We determine the biaxial strain in the (0001) plane at which the effective electron mass of ZrHf2S6 (R-3) reaches 0.667 mₑ, within 0.007 mₑ, using PBE calculations in CP2K. Structural relaxation had been carried out with PBE+D3(BJ) before the present calculations. Calculations are available only at 0, +0.75, +1.5 and +2.25 %.

The first run, at 0 %, gives 0.573 mₑ.

At the extreme setting the first result was too low, which leaves settings on one side only. The next run, at +0.75 %, gave 0.617 mₑ.

The linear estimate from the last two runs places the target near +1.60 %. We run at +1.5 %, the closest available setting, and obtain 0.665 mₑ.

This value falls within the tolerance, and no further runs are needed.

For reference, the table gives all runs in the sequence in which they were performed.

| strain (%) | electron mass (mₑ) |
|---|---|
| 0 | 0.573 |
| 0.75 | 0.617 |
| 1.5 | 0.665 |